Candidates: 10 crystals with the fluorite structure. Target: a volume per atom of 24.71 Å³, within 0.60 Å³. Method MS2, code VASP 6.6.1, one candidate per run.

The following table gives the known mean atomic mass of every candidate.

| candidate | mean atomic mass (u) |
|---|---|
| LuH2 | 59.0 |
| TiO2 | 26.6 |
| AuSn2 | 144.8 |
| ZrO2 | 41.1 |
| SrH2 | 29.9 |
| HfO2 | 70.2 |
| LaH2 | 47.0 |
| SnO2 | 50.2 |
| GeSn2 | 103.3 |
| PtSn2 | 144.2 |

In earlier results for crystals with the fluorite structure, the volume per atom is mostly larger when the mean atomic mass is higher. This is used to choose the next candidate.

1. The search starts with SrH2, which gives 16.76 Å³.
2. Too low. The next choice is HfO2, whose mean atomic mass is higher at 70.2 u. It yields 10.57 Å³.
3. The result for HfO2 lies further from the target, although the mean atomic mass suggested otherwise. The search continues with this in mind. To bring the value up, AuSn2 is taken next, with a higher mean atomic mass of 144.8 u. It gives 24.54 Å³.

This crystal meets the criterion, so no further candidates are checked.